### Crystals that contain aluminium screened for a given density

The task was to find which of 10 crystals that contain aluminium had a density of 4.1 g/cm³, within 0.1 g/cm³. The density was calculated with PET-MAD-S 1.6 in UPET for one candidate at a time.

For all candidates, the mean atomic mass was available in advance, as listed in the following table.

```
candidate   structure  mean atomic mass (u)
AlInB2P4          R3m                    36
Al2GaInSb4         P1                    91
Al5SbAs3P         R3m                    51
AlB4As5           R3m                    44
Y2AlP3          P-6m2                    50
TiAlCN           P3m1                    25
AlIn2P3         I-4m2                    58
GaAlSb2          P3m1                    85
ScAl2GaN4       P-42m                    28
Al6CuPt2        P-3m1                    68
```

We used a trend seen in earlier results for crystals that contain aluminium: a higher mean atomic mass mostly went with a higher density. We started with AlInB2P4, which gave 3.5 g/cm³. The result was below the target, and we moved to a higher mean atomic mass with Y2AlP3 (50 u), which gave 3.9 g/cm³. A linear estimate from the last two results placed the target near a mean atomic mass of 57 u. The closest remaining candidate was AlIn2P3 (58 u), which gave 4.1 g/cm³. This time the target was met: AlIn2P3 gave 4.1 g/cm³, after three runs in total.